The question is which biaxial strain in the (0001) plane gives Ti8C5 (R-3m) a density of 4.373 g/cm³, within 0.010 g/cm³. It is answered by calculations with r2SCAN, carried out in VASP. Calculations are available only at the following settings: -1.5, 0, +1.5 and +3 %.

Starting at 0 %, the result is 4.566 g/cm³. It is known that stretching a crystal usually lowers its density. With the current value too high, the next run therefore uses +1.5 % and returns 4.468 g/cm³. Drawing a straight line through the last two results gives about +3.0 % for the target. The run is made at +3 %, the nearest available setting, and yields 4.372 g/cm³. The result agrees with the target of 4.373 g/cm³ within the tolerance, so the search stops here.